The question is which of 10 crystals of three elements has a transverse speed of sound of 2.071 km/s, within 0.060 km/s. The transverse speed of sound was calculated for one candidate at a time, with PBEsol in the unnamed plane-wave code. For each candidate, the volume per atom from earlier calculations is as follows.

```
candidate         volume per atom (Å³)
NiAgIr2 (P4/mmm)                  13.8
In5Sb3P2 (R3m)                    30.8
PtRhRu2 (I4/mmm)                  13.8
YPd2Si2 (I4/mmm)                  16.6
Ni3Sn2Te2 (R-3m)                  18.6
NbAlC2 (P3m1)                     12.2
Ba2ClF3 (R3m)                     23.5
Ti3Zn2W (P4/mmm)                  15.3
Ti2AsC (R-3m)                     13.1
Th2GaH4 (I4/mcm)                  12.9
```

The choice of the next candidate is guided by earlier results for crystals of three elements, in which a larger volume per atom mostly coincided with a lower transverse speed of sound.

Starting with Ba2ClF3, the result is 1.773 km/s. The value is too low. Moving to a smaller volume per atom, the next candidate was Ni3Sn2Te2, with 18.6 Å³, and it gave 2.043 km/s. That matches the target of 2.071 km/s, so this crystal is the one looked for.